We want to find the biaxial strain in the (0001) plane at which the minimum direct gap of Ag3AsSe3 (R3c) comes to 2.273 eV, to within 0.008 eV, and use PBE0 calculations in VASP 6.6.1 for this purpose. The atomic positions and cell shapes had already been relaxed with PBEsol before the present calculations. The calculations can only be run at the following settings: 0, +0.75, +1.5 and +2.25 %.

We start at 0 % and obtain 2.436 eV. Since the first run, made at the end of the range, gave a value that was too high, every setting that could lower it lies on the same side. We take +1.5 % next and find 2.357 eV.

That step was not large enough, although the direction was correct. At +2.25 %, further along, the result is 2.270 eV. This result is close enough to the target of 2.273 eV, and the search stops after three runs. By interpolation between the runs, exactly 2.273 eV corresponds to about +2.224 %.